**Strain along [001] under uniaxial stress as a control of the transverse strain in CoNi2PtSi4 (Pm)**

The aim is the strain along [001] under uniaxial stress that brings the transverse strain of CoNi2PtSi4 (Pm) to 0.708 % within 0.070 %. The calculations use PBEsol in VASP. Calculations are available only at -2, -1, +1 and +2 %.

A first run at +1 % returns -0.318 %. The value so far is too low. Since a crystal that is stretched in one direction usually shrinks across it, the next run used -1 %, which gave 0.331 %. Drawing a straight line through the last two results gives about -2.2 % for the target. At -2 %, the nearest setting available, the result is 0.679 %. The result meets the target of 0.708 % within the tolerance, ending the search after three runs.